Using Elk 10.4.9 with WC, a series of runs is made to locate the pressure at which the density of states near the Fermi level of Ir (hcp) matches 1.13 states/eV per atom to within 0.01 states/eV per atom. The crystal structures were relaxed beforehand with r2SCAN, a different method from the one used for the values here. Runs may be carried out at 0, 5, 10, 15 and 20 GPa, and at no other settings.

The first run, at 0 GPa, gives 1.18 states/eV per atom. Next is 10 GPa, which gives 1.13 states/eV per atom. It was chosen because the first run, at an extreme of the range, gave a value above the target, so only one side of the range was left to search. With this the target of 1.13 states/eV per atom is met to within tolerance, and no further runs are needed.